Among 15 films that contain gallium, I searched for one with a work function of 4.38 eV, within 0.03 eV. The calculations used PBEsol in VASP, one candidate per run. The mean nearest-neighbour distance of every candidate is already known from earlier calculations. I have listed them below.

```
candidate	crystal structure	film	mean nearest-neighbour distance (Å)
Al4GaSb3P2(11-20)	R3m	6.2 Å	2.500
GaNi2As(010)	Pmc2_1	11.4 Å	2.309
GaN(110)	–	8 Å, Ga at the surface	2.034
Ta6Ga2InC3(10-10)	–	8 Å, In at the surface	2.308
GaNi2Sb(100)	Pmn2_1	3.7 Å	2.394
ZnGa2Au3(001)	–	9 Å, Zn at the surface	2.568
GaIn2Sb2N(100)	I-4m2	8.2 Å	2.391
Zr5Be3Ga2B5(11-20)	–	8 Å, Ga at the surface	2.107
GaInSbN(11-20)	P3m1	5.8 Å	2.129
AlGaAu(110)	–	11 Å, Al at the surface	2.576
Ca2GaAg(010)	Amm2	6.1 Å	2.866
BeGaFe2Ni2Si2(110)	–	8 Å, Ga at the surface	2.300
Al3Ga5In2Au5(110)	–	11 Å, In at the surface	2.572
ScTaAlGa(110)	–	7 Å, Al at the surface	2.720
HfGa2(001)	I4_1/amd	18.9 Å	2.761
```

Earlier results tell us something about films that contain gallium. When the mean nearest-neighbour distance is larger, the work function is mostly smaller. I relied on that. I started with ScTaAlGa(110), which gives 4.11 eV. That is too low. So the next candidate has a smaller mean nearest-neighbour distance: Al3Ga5In2Au5(110), at 2.572 Å. It gives 4.36 eV. That matches the target of 4.38 eV. The search ends with this crystal, after two runs.